This search looks for the biaxial strain in the (0001) plane that gives AlSb (wurtzite) a mean nearest-neighbour distance of 2.6832 Å, allowing 0.0008 Å. All runs are done in VASP with MS2. The settings at which a run can be performed are 0, +0.75, +1.5 and +2.25 %, and no intermediate values are available.

The first run, at 0 %, gives 2.6710 Å. +0.75 % is chosen next because the value so far is too low and stretching a crystal usually moves its atoms apart. It gives 2.6838 Å. This meets the target of 2.6832 Å within the tolerance, and the search is complete after two runs.